### Which biaxial strain in the (001) plane gives BaSr2Ti3O9 (P4/mmm) the density I want

Goal: a density of 5.42 g/cm³ for BaSr2Ti3O9 (P4/mmm), within 0.01 g/cm³, by adjusting the biaxial strain in the (001) plane. Calculations: r2SCAN, VASP. I have -1.6, -0.8, 0, +0.8 and +1.6 % to choose from when setting up runs, and nothing in between.

At +1.6 % the result is 5.31 g/cm³.

The result so far is too low. Since stretching a crystal usually lowers its density, I moved to +0.8 %, which gives 5.37 g/cm³.

Drawing a straight line through the last two results puts the target near +0.13 %. So next is 0 %, giving 5.42 g/cm³.

The target of 5.42 g/cm³ is met within the tolerance, and the search stops.